The goal here is to find, among 15 crystals that contain cadmium, a crystal with a minimum direct gap of 2.226 eV, within 0.100 eV. Each candidate is calculated separately with PBEsol in ABINIT. Earlier calculations give the formation energy for every candidate, as shown in the following table.

```
candidate    structure  formation energy (eV/atom)
CdTiO3            Imma                      −2.316
Cd3HgSeS3         P3m1                      −0.504
In2CdO4         spinel                      −1.491
Zn3Cd3SeS5        P3m1                      −0.682
ZnIn4CdO8        F-43m                      −1.512
Mg2ZnCdTe4        P3m1                      −0.586
Cd2TeSe          P-4m2                      −0.456
Zn3Cd4Te6Se         Cm                      −0.404
ZnCdGe2O6           R3                      −1.572
CdTiO3             R-3                      −2.356
MgIn4CdO8        F-43m                      −1.697
CdSO4           Pmn2_1                      −1.451
Mg2ZnCdSe4        P3m1                      −0.897
CdTiO3            Pnma                      −2.327
CaMg2CdS4           Cm                      −1.328
```

We can narrow the search with a trend seen in earlier results for crystals that contain cadmium: those with a higher formation energy mostly have a smaller minimum direct gap.

The search starts with MgIn4CdO8, which gives 1.478 eV. Since the result is below the target, we look for a lower formation energy. CdTiO3 (Imma), at −2.316 eV/atom, gives 2.052 eV. The value falls short of the target, so we go to a lower formation energy. For CdTiO3 (R-3) (formation energy −2.356 eV/atom), the result is 3.143 eV. Since the result is above the target, we look for a higher formation energy. CdTiO3 (Pnma), at −2.327 eV/atom, gives 2.225 eV. The search ends here, as this crystal matches what we were looking for.